Choosing the biaxial strain in the (110) plane for a wanted strain normal to the plane of K2Si2O5 (I4_1/a)

The strain normal to the plane of K2Si2O5 (I4_1/a) should come to −1.206 %, within 0.300 %. Runs with PBEsol in Quantum ESPRESSO search for the biaxial strain in the (110) plane that gives it. The only available settings are -2, -1, +1 and +2 %.

A first run at −2 % yields 2.981 %.

The value so far is too high. Since a crystal that is stretched in a plane usually gets thinner across it, the next run uses +1 %, which gives −1.208 %.

The result is within tolerance, which ends the search after two runs.